### Mean nearest-neighbour distance of crystals that contain oxygen: search for a target value

Among 15 crystals that contain oxygen, one with a mean nearest-neighbour distance of 1.977 Å, to within 0.010 Å, is sought. Each candidate is calculated in turn with PET-OMat-S in UPET. Known values of the mean atomic mass for all candidates are given below.

<table>
<tr><th>candidate</th><th>mean atomic mass (u)</th></tr>
<tr><td>Zn3P2O8 (P2_1/c)</td><td>29.70</td></tr>
<tr><td>MgZnO2 (Cmmm)</td><td>30.42</td></tr>
<tr><td>YTaO4 (P2/c)</td><td>55.64</td></tr>
<tr><td>TiSi3O8 (C2/m)</td><td>21.68</td></tr>
<tr><td>LuCrO3 (Pnma)</td><td>54.99</td></tr>
<tr><td>KTi2FeO6 (P4/mmm)</td><td>28.67</td></tr>
<tr><td>La2TiNiO6 (P4/mmm)</td><td>48.04</td></tr>
<tr><td>KNbO3 (P4mm)</td><td>36.00</td></tr>
<tr><td>Ca2SnPbO6 (I4/m)</td><td>50.21</td></tr>
<tr><td>TiVO4 (P2_1/c)</td><td>27.13</td></tr>
<tr><td>Sr2TaAlO6 (I4/m)</td><td>47.92</td></tr>
<tr><td>LiFeAsO4 (I-4)</td><td>28.81</td></tr>
<tr><td>CsAg3O2 (P-3m1)</td><td>81.42</td></tr>
<tr><td>Hf2TiNbO8 (P-4m2)</td><td>52.15</td></tr>
<tr><td>MgHfCdGeO6 (R3)</td><td>48.38</td></tr>
</table>

Earlier results for crystals that contain oxygen show that those with a higher mean atomic mass mostly have a larger mean nearest-neighbour distance. This trend guided the choice of candidates.

The search starts with Sr2TaAlO6, which gives 2.106 Å. The target lies below this value, so KNbO3, at a lower mean atomic mass of 36.00 u, is calculated next: 2.116 Å. KNbO3 goes against the rule of thumb and moves away from the target. Other factors than the mean atomic mass play a part, and the search goes on. Since the value is above the target, TiSi3O8 is chosen for its lower mean atomic mass of 21.68 u. Its result is 1.799 Å. Linear estimation places the target at a mean atomic mass near 29.72 u. Among the candidates left, Zn3P2O8 lies nearest, at 29.70 u, and its result is 1.647 Å. The result for Zn3P2O8 moved away from the target, against the rule of thumb. So the mean atomic mass is not all that counts, and the search goes on. Since the value is below the target, MgZnO2 is chosen for its higher mean atomic mass of 30.42 u. Its result is 1.973 Å. The crystal matches the target of 1.977 Å. The search ends after five runs.